### On the biaxial strain in the (100) plane required for a target density in TiPdSi2 (Pmc2_1)

At which biaxial strain in the (100) plane the density of TiPdSi2 (Pmc2_1) reaches 5.958 g/cm³, within 0.005 g/cm³, is determined below by a series of PBEsol calculations in SIESTA. The available runs are restricted to the settings -1, -0.5, 0, +0.5 and +1 %.

A first calculation at -0.5 % gives 6.019 g/cm³. As the current value is too high and stretching a crystal usually lowers its density, the search moves to 0 %. The result there is 5.995 g/cm³. The last two results, joined by a straight line, reach the target at roughly +0.77 %. At +1 %, the nearest available setting, the result is 5.949 g/cm³. The results at 0 % and +1 % enclose the target. A run at the intermediate setting +0.5 % gives 5.972 g/cm³. The results for +0.5 % and +1 % enclose the target of 5.958 g/cm³, but both miss it by more than the tolerance, and no other setting lies between them. The best available result is 5.949 g/cm³, for +1 %. A linear estimate puts the target at about +0.80 %.

For reference, the complete sequence of runs is tabulated below.

```
strain (%)	density (g/cm³)
-0.5	6.019
0	5.995
1	5.949
0.5	5.972
```